Locating a target value of density among crystals of space group Pm that contain tellurium

We sought, among 15 crystals of space group Pm that contain tellurium, a crystal with a density of 6.1 g/cm³, within 0.1 g/cm³. The density was calculated for one candidate at a time with r2SCAN in VASP.

For all candidates, the mean atomic mass is available beforehand, as listed below.

\begin{tabular}{lr}
\hline
candidate & mean atomic mass (u) \\
\hline
Mg6TeSe3S2 & 47.87 \\
Hf2Te3Se & 136.46 \\
Cd5Hg3Te8 & 136.54 \\
BiSb2As5Te6 & 113.77 \\
ZnCd4HgTe6 & 123.43 \\
Zn7HgTe7Se & 101.90 \\
ZnSnTeSe & 97.67 \\
Zn4Cd2SnPbTe8 & 114.57 \\
In4TeS3 & 85.38 \\
Hg6TeSe3S2 & 136.01 \\
Cd5TeSe3S & 95.86 \\
Zn6TeSe3S2 & 68.41 \\
SnPbTeSe & 133.12 \\
Mg3Zn3TeSe3S2 & 58.14 \\
Cd6TeSe3S2 & 91.92 \\
\hline
\end{tabular}

The choice of the next candidate draws on earlier results for crystals of space group Pm that contain tellurium, in which a higher mean atomic mass was mostly accompanied by a higher density. Starting with SnPbTeSe, the calculated density is 6.8 g/cm³. This is too high, so a crystal with a lower mean atomic mass was chosen next: Zn4Cd2SnPbTe8, with a mean atomic mass of 114.57 u. It gives 5.8 g/cm³. From the last two results, a linear estimate gives a mean atomic mass of approximately 120.13 u. Among the candidates not yet calculated, ZnCd4HgTe6 (123.43 u) is nearest, and its value is 6.0 g/cm³. This crystal is therefore the one sought, and the search ends here.